### Candidates for a target maximum atomic spin moment among crystals that contain gallium

The search covers 9 crystals that contain gallium. Target: a maximum atomic spin moment of 3.7 μB, tolerance 0.1 μB. Each candidate is calculated separately with MS2 in VASP 6.6.1. Structures: relaxed in advance with PBEsol, not with the method used for these values.

Known densities of states near the Fermi level of the candidates, from earlier calculations, are as follows.

```
candidate  structure  DOS within 0.2 eV of the Fermi level (states/eV per atom)
MnGa2Co       P4/mmm                                                      0.377
MnGa2PbO6      P-6m2                                                      0.106
MnGa2Ru       P4/mmm                                                      0.438
MnGa2SiO6      P-6m2                                                      0.089
MnGa2SnO6      P-6m2                                                      0.170
La2TiGaO6     P4/mmm                                                      0.272
MnGa2Fe       P4/mmm                                                      0.597
MnGa2Ir       P4/mmm                                                      0.359
MnGa2Cu       P4/mmm                                                      0.338
```

Guide for crystals that contain gallium: a higher density of states near the Fermi level mostly means a smaller maximum atomic spin moment, according to earlier results.

Candidate 1: MnGa2SiO6. Result: 4.2 μB. To bring the value down, a crystal with a higher density of states near the Fermi level is taken: MnGa2PbO6, at 0.106 states/eV per atom. Its result is 3.7 μB. This is the crystal sought, and the search ends.